# Search among crystals that contain aluminium for a given Debye temperature

One candidate at a time, PBE calculations in the unnamed code give the Debye temperature of 12 crystals that contain aluminium, until one reaches 325 K within 10 K.

Each candidate's mean nearest-neighbour distance, as obtained in earlier calculations, is given in the table.

| candidate | structure | mean nearest-neighbour distance (Å) |
|---|---|---|
| YAlGaN3 | Cm | 1.981 |
| Al3As2P | Imm2 | 2.419 |
| Al2In3P5 | R3m | 2.455 |
| La2ScAlO6 | R3 | 2.071 |
| K2NaAlAs2 | Ibam | 2.891 |
| Al2Ga2SbAs3 | Pm | 2.509 |
| BaHfAl2O6 | P4/mmm | 2.011 |
| MnAlNiSi | F-43m | 2.459 |
| ScAlGa2N4 | P-42m | 1.958 |
| Al2Ga3InN6 | Cm | 1.941 |
| AlCo2W | P4/mmm | 2.503 |
| AlGa5Sb2As4 | P1 | 2.517 |

Earlier results for crystals that contain aluminium show that those with a larger mean nearest-neighbour distance mostly have a lower Debye temperature, which guides the choice.

The first candidate is Al2Ga3InN6, with a Debye temperature of 612 K.

To lower the result, Al2Ga2SbAs3 is chosen for its larger mean nearest-neighbour distance of 2.509 Å. It gives 324 K.

With the target of 325 K met within tolerance, this crystal ends the search. In total, two runs were made.